A bulk modulus of 29.6 GPa, within 4.0 GPa, was sought among 13 crystals that contain mercury by calculating one candidate at a time with r2SCAN in the unnamed code.

The following table gives the volume per atom of the candidates, taken from earlier calculations.

```
candidate                  volume per atom (Å³)
ZnHg2Te2S (Cm)                             29.7
ZnHgSe2 (Cm)                               26.0
Li2HgSiTe4 (I-42m)                         30.6
Hg4Se3S (Cm)                               28.7
HgReO3 (cubic perovskite)                  12.0
AlCu5Hg2 (I4/mmm)                          14.1
HgSe (zinc blende)                         29.6
HgS (zinc blende)                          26.1
CdHg2Te3 (P3m1)                            35.5
Zn2Cd3Hg3Se8 (Cmm2)                        27.4
HgSe (wurtzite)                            29.6
NaHg2 (P6/mmm)                             24.2
AlGaHgSe2 (C2/m)                           27.9
```

Among crystals that contain mercury, a larger volume per atom has been found in earlier results to go mostly with a lower bulk modulus, and the choice of candidates was guided accordingly. The search was begun with HgSe (wurtzite), for which 49.7 GPa was obtained. The target having been exceeded, Li2HgSiTe4 was chosen for its larger volume per atom of 30.6 Å³. Its calculation gave 29.2 GPa. With this, the sought crystal was found after two runs in total.